## Mean nearest-neighbour distance of crystals that contain potassium and selection of a candidate

The aim is to identify which of 12 crystals that contain potassium has a mean nearest-neighbour distance of 2.47 Å, within 0.04 Å. The mean nearest-neighbour distance is calculated for one candidate at a time with PBE in VASP. The candidates and their previously known mean atomic masses are as follows.

```
candidate          mean atomic mass (u)
K2ZrNiO4 (F-43m)                  36.51
RbKBrNO8 (I-4m2)                  28.87
K3Na2Br5 (I4/mmm)                 56.28
K2ZrMoO6 (P4/mmm)                 36.14
K2CaZrO4 (F-43m)                  34.19
KSrSnBiO6 (F-43m)                 55.04
K2Au8Ge3Sn (Fmm2)                142.18
K4AsI (I4/mmm)                    59.70
K6Br4O (R-3c)                     51.84
KLiPbN2 (P-4m2)                   56.25
Rb2KScH6 (Fm-3m)                  26.10
KFeS2 (C2/c)                      39.77
```

Earlier results for crystals that contain potassium show that those with a higher mean atomic mass mostly have a larger mean nearest-neighbour distance. This is used to guide the choice of candidates.

K2Au8Ge3Sn was calculated first and yielded 2.79 Å.

As the last result is too high, K3Na2Br5, with a lower mean atomic mass (56.28 u), was calculated next and gave 3.16 Å.

Against the expected trend, K3Na2Br5 moved the value further from the target. Factors other than the mean atomic mass therefore play a part, and the search goes on. Since the value was above the target, Rb2KScH6 was tried next, with a lower mean atomic mass of 26.10 u. The result was 2.31 Å.

A straight line through the last two results put the target at a mean atomic mass of about 31.78 u. Of the remaining candidates, K2CaZrO4 came nearest (34.19 u) and gave 2.48 Å.

The result lies within the tolerance, and the crystal is taken as the one that was looked for.